Tuning the band gap of Mo2Se3S (P3m1) by biaxial strain in the (0001) plane

To pin down the biaxial strain in the (0001) plane at which Mo2Se3S (P3m1) had a band gap of 0.65 eV, within 0.01 eV, a series of LDA runs was made in GPAW. Only a fixed set of settings was available for the simulations: -1.5, -0.75, 0, +0.75 and +1.5 %.

Starting at 0 %, the calculation returned 0.62 eV.

The value was below the target, but one run gave no direction, so the next was made at +1.5 %, giving 0.56 eV.

Fitting a straight line to the last two runs gave an estimate of about -0.75 %. The closest available setting was -0.75 %, and it yielded 0.65 eV.

This result fell within the tolerance, so no further runs were needed. In all, the search took three runs.